# The strain along [0001] under uniaxial stress at which AlGaO3 (R3c) reaches the wanted minimum direct gap

We looked for the strain along [0001] under uniaxial stress that brings the minimum direct gap of AlGaO3 (R3c) to 3.942 eV, with a tolerance of 0.010 eV, using PBE+D3 in SIESTA. All crystal structures come from an earlier relaxation with PBEsol. Only the settings 0, +0.8, +1.6 and +2.4 % were possible for the runs.

We started at 0 % and got 3.996 eV. The value from the first run, at the extreme setting, was too high. With only one direction left to go, we moved on to +0.8 %. This run gave 3.938 eV.

This is close enough to 3.942 eV, and we are done after two runs. Between the runs we made, exactly 3.942 eV should be reached near +0.745 %.